This search uses PBE+D3(BJ) in GPAW to calculate the defect formation energy of 11 point defects in crystals that contain indium, one at a time, until one comes to 1.7 eV within 0.1 eV. Here is the outward shift of the neighbours for each candidate, taken from earlier calculations.

| candidate | crystal structure | defect | mean outward shift of neighbours (Å) |
|---|---|---|---|
| In4Se3S | P3m1 | S-on-Se antisite (site 3 of 3), cell of 32 atoms | -0.03 |
| Ga3InTe2S2 | P3m1 | S-on-Te antisite (site 1 of 2), cell of 32 atoms | -0.10 |
| Ga3InSe4 | P3m1 | Se vacancy (site 2 of 4), cell of 31 atoms | -0.17 |
| Ga2In2TeSe3 | P3m1 | In vacancy (next to 1 Ga and 3 Te), cell of 31 atoms | -0.26 |
| InSe | P-6m2 | In-on-Se antisite (site 1 of 2), −2% biaxial strain in the (0001) plane, cell of 32 atoms | -0.12 |
| GaInS2 | P6_3mc | Ga-on-In antisite, +1.5% biaxial strain in the (0001) plane, cell of 32 atoms | -0.14 |
| Ga7InSe7S | P3m1 | Se vacancy (site 4 of 7), cell of 47 atoms | -0.37 |
| GaIn3Se3S | P3m1 | S-on-Se antisite (site 1 of 3), cell of 32 atoms | -0.03 |
| Ga3In5Se5S3 | Cm | Ga vacancy (site 1 of 3), cell of 31 atoms | -0.58 |
| GaInSeS | P-6m2 | Se vacancy, cell of 31 atoms | -0.27 |
| Ga2In2Se3S | P3m1 | Se vacancy (site 3 of 3), cell of 31 atoms | -0.15 |

Previous results for point defects in crystals that contain indium point to a simple pattern. Where the outward shift of the neighbours is larger, the defect formation energy is mostly lower, and the search follows that. The first candidate is the S-on-Te antisite in Ga3InTe2S2, with a defect formation energy of -0.9 eV. Too low, so the next pick has a smaller outward shift of the neighbours. That is the Se vacancy in Ga7InSe7S, at -0.37 Å, and it comes out at 2.9 eV. A linear estimate from the last two results points to an outward shift of the neighbours of about -0.28 Å. The closest remaining candidate is the Se vacancy in GaInSeS (-0.27 Å), which gives 1.7 eV. This is the crystal we were looking for, found after three runs.